The question here is which of 11 crystals of three elements has a band gap of 4.18 eV, within 0.20 eV. The band gap is calculated one candidate at a time with G0W0@LDA in ABINIT. Before these calculations, the crystal structures were relaxed with PBEsol, which is another method.

The following table gives the mean atomic mass of all candidates, which is known beforehand.

| candidate | structure | mean atomic mass (u) |
|---|---|---|
| Rb2PdC2 | P-3m1 | 60 |
| Mg3Te2Se | P3m1 | 68 |
| KNbO3 | R3m | 36 |
| CaZrO3 | P4mm | 36 |
| Al3Sb2As | P3m1 | 67 |
| ZrSiO4 | F-43m | 31 |
| K2PdC2 | P-3m1 | 42 |
| ZrGeO4 | Cmmm | 38 |
| LiNbO3 | Amm2 | 30 |
| ZnCdTe2 | P-4m2 | 108 |
| ZrHfSe4 | P-4m2 | 98 |

Among crystals of three elements, the band gap has mostly been found to decrease as the mean atomic mass becomes higher in earlier results, so this helped decide which candidate to try next.

For the first candidate, KNbO3, the calculated band gap is 3.59 eV.

Since the result is below the target, a crystal with a lower mean atomic mass is chosen next. This is LiNbO3, whose mean atomic mass is 30 u, and it gives 4.20 eV.

This result is close enough to the target of 4.18 eV, so the search ends with this crystal after two runs.